I want to find which of the 12 crystals that contain germanium reaches a maximum zone-centre phonon frequency without LO shift of 849.29 cm⁻¹, within 30.00 cm⁻¹. To answer this I calculate one candidate at a time with PET-OMat-S in UPET.

I collected the mean nearest-neighbour distance of the candidates from earlier calculations in the following table.

| candidate | mean nearest-neighbour distance (Å) |
|---|---|
| Hf2GeN4 (Pm) | 1.96 |
| MnAl2ReGe2 (P-4m2) | 2.55 |
| KGe2Br5 (I4/mcm) | 2.71 |
| GeSnPb3 (Cm) | 2.80 |
| Mg2SiGeN4 (P2_1) | 1.86 |
| NiRuGe2 (P4/mmm) | 2.59 |
| YMgGe (P6_3/mmc) | 2.85 |
| Ta2SiGe (Pmmm) | 2.63 |
| Si8GeC (R3m) | 2.23 |
| Si2Ge3Sn (Cm) | 2.45 |
| SiGeO4 (P2_1) | 1.67 |
| Si2Ge3Pb2C (Fmm2) | 2.23 |

Earlier results for crystals that contain germanium show that those with a larger mean nearest-neighbour distance mostly have a lower maximum zone-centre phonon frequency without LO shift. This relation guides the choice among the candidates.

The first candidate is Si2Ge3Sn, with a maximum zone-centre phonon frequency without LO shift of 442.85 cm⁻¹. The value lies below the target, which points to a smaller mean nearest-neighbour distance. The next candidate is Hf2GeN4, with 1.96 Å, and it yields 853.61 cm⁻¹. This crystal meets the criterion, so I stopped after two runs.